Our task is to find the biaxial strain in the (001) plane for which the maximum zone-centre phonon frequency without LO shift of TiN (rock salt) comes to 553 cm⁻¹, allowing a deviation of 5 cm⁻¹. The calculations are done with MEAM in LAMMPS 22 Jul 2025. The calculations can only be run at the following settings: 0, +1.2, +2.4 and +3.6 %.

Our first calculation is at +1.2 %. The result is 492 cm⁻¹. We are below the target. To learn which way to go, we need a second run, and at +2.4 % it gives 523 cm⁻¹.

From a linear estimate based on the last two runs, about +3.6 % should reach the target. The closest setting available is +3.6 %, giving 551 cm⁻¹. This result meets the target within the tolerance, so we stopped the search at this point.

For reference, all of these runs are collected in the following table, in the order they were carried out.

| strain (%) | max. phonon at Γ, no LO shift (cm⁻¹) |
|---|---|
| 1.2 | 492 |
| 2.4 | 523 |
| 3.6 | 551 |